I searched for the biaxial strain in the (010) plane at which the calculated in-plane stress of BiSBr (Pnma) equals 0.416 GPa within 0.080 GPa. All runs used r2SCAN+D4 in VASP. I could run the calculations only at the following settings: -2, -1, +1 and +2 %.

The starting point was +2 %, where the value came out as 0.661 GPa. The last result was too high, and because more stretching needs more tensile stress, the following run used −1 %. It returned −0.434 GPa. According to a linear estimate, the target lies at about +1.3 %. The run at +1 %, as close to this as the settings allow, gave 0.367 GPa. I reached the target after three runs: +1 % gives 0.367 GPa.